We want to find the shear strain between [110] and [001] at which AlAs (zinc blende) has an electronic permittivity of 9.632, give or take 0.007. The runs use PBEsol in VASP. Only the following settings are available for runs: 0, +2.25, +4.5 and +6.75 %.

Running at +6.75 % first, we obtain 9.710.

With the first run at the end of the range already too high, every remaining candidate lies on one side. The workflow picks +4.5 % and obtains 9.631.

This meets the target within the tolerance. The search took two runs in total.